We ask which of 8 crystals that contain zirconium has a mean nearest-neighbour distance of 2.1696 Å, within 0.0090 Å. The mean nearest-neighbour distance is calculated with WC in SIESTA, one candidate at a time. The known mean atomic mass of each candidate is shown below.

```
candidate,structure,mean atomic mass (u)
Zr5HfC3N3,Cm,59.4
ZrRuMo4N6,P3m1,55.0
Zr6AlSiC4,P-6m2,54.2
BaZr2SnO6,Pmm2,53.4
ZrHfTi2Si4,Pmmm,59.7
Sr2ZrPbO6,Fm-3m,57.0
ZrHf2TiN4,I-4m2,69.0
Zr2HfTiS4O4,C2,50.1
```

For crystals that contain zirconium, earlier results indicate that the mean nearest-neighbour distance is mostly larger where the mean atomic mass is higher. This relation helps in choosing which candidate to try.

The first candidate is Zr6AlSiC4, and its mean nearest-neighbour distance comes out as 2.3904 Å. Since the value is too high, we move to a crystal with a lower mean atomic mass, namely Zr2HfTiS4O4 at 50.1 u. Its result is 2.0981 Å. Since the value is too low, we move to a crystal with a higher mean atomic mass, namely BaZr2SnO6 at 53.4 u. Its result is 2.1648 Å. Since this result falls within the tolerance, this is the crystal that was sought, found after three runs.